**Search among crystals of space group Im-3m for a specified Young's modulus**

A Young's modulus of 83 GPa, to within 6 GPa, is sought among 12 crystals of space group Im-3m. One candidate at a time is calculated with SevenNet-0 in SevenNet 0.13.0. Values of the mean nearest-neighbour distance are available for all candidates from earlier calculations. They are set out in the following table.

| candidate | mean nearest-neighbour distance (Å) |
|---|---|
| Mn3FeIr12 | 2.68 |
| Ba4HfSn3O12 | 2.27 |
| MnAl3Ni4 | 2.51 |
| MnZn4 | 2.41 |
| V3Sb7 | 2.83 |
| Mn3Zn4Cu | 2.61 |
| Al7Pt3 | 2.57 |
| W3Sb7 | 2.82 |
| Ba4Sn3PbO12 | 2.27 |
| Rb3NaMg4F12 | 2.21 |
| Hf3NbAl12 | 2.86 |
| In4Pt | 2.75 |

In earlier results for crystals of space group Im-3m, the mean nearest-neighbour distance and the Young's modulus mostly change in opposite directions: a larger mean nearest-neighbour distance is accompanied by a lower Young's modulus. The choice of candidates follows this trend.

The search is begun with Ba4HfSn3O12, for which 213 GPa is obtained. As the value lies above the target, In4Pt is selected, having a larger mean nearest-neighbour distance of 2.75 Å. It gives 24 GPa. A straight line through the last two results puts the target at a mean nearest-neighbour distance of about 2.60 Å. Of the candidates left, Mn3Zn4Cu comes nearest, at 2.61 Å. It gives 51 GPa. By a straight line through the last two points, the target lies near a mean nearest-neighbour distance of 2.44 Å. MnZn4, with 2.41 Å, comes closest and gives 81 GPa. This is the crystal that was sought, and the search ends after four runs.